This entry records a search for the pressure at which TiMoSnC (Pmm2) has a lattice parameter c of 7.3298 Å, to within 0.0010 Å. All runs use LDA in CP2K 2026.2. It should be recorded that runs were possible at 0, 1.5, 3 and 6 GPa and at no other settings.

A first calculation was made at 0 GPa. It gave 7.3204 Å. Because the first run was made at the extreme setting and its result was too low, the search can proceed in one direction only. The run at 1.5 GPa followed and gave 7.3228 Å.

A linear estimate from the last two results places the target near 5.9 GPa. The run at 6 GPa, the closest setting available, gave 7.3430 Å. According to a linear estimate based on the last two runs, the target lies at about 3.1 GPa. The nearest possible setting is 3 GPa, and it gave 7.3297 Å. The target is thus met within the tolerance, and the search concludes.